At which biaxial strain in the (110) plane does the band gap of AlAgSe2 (I-42d) reach 1.042 eV, within 0.008 eV? Calculations with WC in GPAW are used to answer this. Geometries were taken from an earlier relaxation with PBE. Calculations are available at -3, -1.5, 0, +1.5 and +3 % and at no other settings.

A first calculation is made at 0 % and returns 0.960 eV. Because one result cannot indicate the direction, and this one lies below the target, a second point at +3 % is calculated. It comes out at 0.878 eV. Fitting a straight line to the last two runs gives an estimate of about −3.0 % for the target. With −3 % as the nearest available setting, the result is 1.045 eV. That is close enough to the target of 1.042 eV, so no further run is needed.